Setting the strain normal to the plane of WMo2N3 (P-6m2) through the choice of biaxial strain in the (11-20) plane

Which biaxial strain in the (11-20) plane gives WMo2N3 (P-6m2) a strain normal to the plane of −1.345 %, within 0.200 %? Runs with PET-OMat-S in UPET 0.3.1 settle it. You can run the calculation at -2, -1, +1 and +2 %, but at no other setting.

Starting point: −1 %, giving 0.860 %.

So far the result is too high, and a crystal that is stretched in a plane usually gets thinner across it. The search therefore moves to +2 % and obtains −1.375 %. That meets the target −1.345 % within the tolerance. Search complete after two runs.